This section searches 11 crystals of space group I4mm for one with a volume per atom of 13.34 Å³. A deviation of 0.60 Å³ is allowed. Each candidate is calculated separately with PBEsol in GPAW. The mean atomic mass does not need to be calculated. The table lists it for every candidate.

```
candidate,mean atomic mass (u)
BaCuSnSe4,90.8
BaCuSnS4,64.0
CaMgCrO4,25.8
CoCuAu4Sn2,143.5
KCo2SbAs,70.7
BaSrRhO4,56.0
AlCoAg,64.6
PtMoGe,121.2
Cs2PbI5Br,131.9
BaCuSnO4,54.8
CaHfCuO4,49.4
```

Earlier results for crystals of space group I4mm show a trend. Those with a higher mean atomic mass mostly have a larger volume per atom. We use this to guide the choice.

1. First, BaCuSnSe4 is calculated. The result is 26.79 Å³.
2. The last result is above the target. So I looked for a lower mean atomic mass. CaMgCrO4 has a mean atomic mass of 25.8 u and gives 10.88 Å³.
3. I drew a straight line through the last two results. It meets the target at a mean atomic mass of roughly 35.9 u. CaHfCuO4 is nearest to this, with 49.4 u, and gives 11.43 Å³.
4. Since the value is too low, the search moves to a higher mean atomic mass. The next candidate is BaSrRhO4, with 56.0 u. It gives 14.30 Å³.
5. The value lies above the target. A crystal with a lower mean atomic mass is therefore next. This is BaCuSnO4, at 54.8 u. The result is 13.51 Å³.

The target of 13.34 Å³ is met within the tolerance. The search over crystals took five runs.